The question addressed here is which thickness of a film with (100) faces gives Pt2SiGe (Pmn2_1) a density of states near the Fermi level of 0.435 states/eV per atom, with a tolerance of 0.008 states/eV per atom. The answer is obtained from PBEsol calculations in GPAW. Runs can be carried out at 3.6, 5.5, 7.3 and 9.1 Å only.

The search begins at 7.3 Å, where the result is 0.411 states/eV per atom.

The result lies below the target. To establish which way the value moves, a further run is made at 3.6 Å. It yields 0.523 states/eV per atom.

The runs at 3.6 Å and 7.3 Å fall on opposite sides of the target. The next run, at 5.5 Å between them, gives 0.434 states/eV per atom.

The deviation from 0.435 states/eV per atom is within the tolerance. The search is therefore complete after three runs.

All runs discussed in this section are collected in the following table, ordered as they were made.

| thickness (Å) | DOS within 0.2 eV of the Fermi level (states/eV per atom) |
|---|---|
| 7.3 | 0.411 |
| 3.6 | 0.523 |
| 5.5 | 0.434 |